The aim is to find, among 12 crystals that contain scandium, a crystal with a formation energy of -3.313 eV/atom, accepted within 0.100 eV/atom. Each candidate is calculated separately with PBEsol, using VASP 6.6.1.

Previous calculations have determined the mean nearest-neighbour distance of each candidate. These values are collected in the table below.

| candidate | structure | mean nearest-neighbour distance (Å) |
|---|---|---|
| Na4ScNbN4 | P2/m | 2.2207 |
| ScZr2TlO6 | Amm2 | 2.0210 |
| Y2ScNb | Pmm2 | 3.0652 |
| Sc4In2BN7 | I4mm | 1.9964 |
| MgSc2C2 | P-6m2 | 2.1829 |
| ScBiO3 | P-3m1 | 2.2191 |
| ScGaP2 | P3m1 | 2.4228 |
| Sc2TaNbO8 | Cm | 1.9328 |
| Sc4In2SbAs | P4/mmm | 3.0018 |
| ScMnC2 | R-3m | 2.0971 |
| ScHfGa4 | Pmmm | 2.6165 |
| BaSrScNbO6 | R3 | 2.1328 |

In earlier results for crystals that contain scandium, the formation energy mostly rises with the mean nearest-neighbour distance, so that a larger mean nearest-neighbour distance goes with a higher formation energy. The candidates are chosen accordingly.

The search begins with ScHfGa4, which gives -0.503 eV/atom. To bring the value down, the next candidate should have a smaller mean nearest-neighbour distance. The choice is Sc2TaNbO8, at 1.9328 Å, which gives -3.225 eV/atom. This value matches -3.313 eV/atom within the tolerance, so this crystal is the one that was looked for.